The maximum zone-centre phonon frequency without LO shift across crystals that contain silicon and how to hit a target

To find which of 10 crystals that contain silicon has a maximum zone-centre phonon frequency without LO shift of 1122.97 cm⁻¹ within 30.00 cm⁻¹, we run r2SCAN calculations in the unnamed plane-wave code, one candidate at a time.

The table below summarizes what earlier calculations give for the mean nearest-neighbour distance of each candidate.

```
candidate	mean nearest-neighbour distance (Å)
SnSiO4 (I-4)	1.6754
ZnAu2SiSe2S2 (C2)	2.2889
ZnSiN2 (R3m)	1.7735
OsSi (P2_13)	2.3737
WMo2Si6 (C222)	2.5549
Si3Sb4 (P6_3/m)	2.6223
HfSiS4 (I4_1/amd)	2.2040
SiPb (rock salt)	2.9074
SiGe4Sn (P3m1)	2.4616
SiGeO4 (P2)	1.6515
```

Among crystals that contain silicon, earlier results indicate that the mean nearest-neighbour distance and the maximum zone-centre phonon frequency without LO shift tend to move in opposite directions. This is used to guide the choice.

1. The first candidate is OsSi, with a maximum zone-centre phonon frequency without LO shift of 478.43 cm⁻¹.
2. The value falls short, so we move to SiGeO4, with a smaller mean nearest-neighbour distance of 1.6515 Å, and obtain 1122.56 cm⁻¹.

This crystal fits the target of 1122.97 cm⁻¹, which ends the search.